I want the share of Li replaced by Na that brings the formation energy of Cs2Li2SiO4 (P-1) to -2.186 eV/atom, within 0.010 eV/atom, and I find it through PBE calculations in VASP 6.6.1. The workflow only runs at a fixed set of settings, so I can choose among 0, 25, 50, 75 and 100 % and no other values.

The run at 25 % comes first and gives -2.130 eV/atom. Since the result is too high and one point does not show the direction, I add a run at 75 %. It yields -2.041 eV/atom.

Going the other way from the last step, I run at 0 % and obtain -2.192 eV/atom. That is within the tolerance, so the search stops here. An interpolation between the runs puts the exact value of -2.186 eV/atom at about 2.4 %.